So, for TaNbP2 (Imm2): which strain along [010] under uniaxial stress brings its volume per atom to 16.060 Å³, to within 0.010 Å³? We'll work it out with r2SCAN, using GPAW 26.7.0. The runs are limited to 0, +1.5, +3 and +4.5 %, with nothing in between.

Our first run is at 0 %, and it comes out at 15.878 Å³.

We know that stretching a crystal usually gives it more volume. With the current value too low, the sensible next step is +1.5 %, and that gives 15.965 Å³.

From a straight line through the last two runs, the target should be around +3.1 %. We run at +3 %, the nearest available setting, and get 16.055 Å³.

That's within the tolerance of the target, so we can stop here.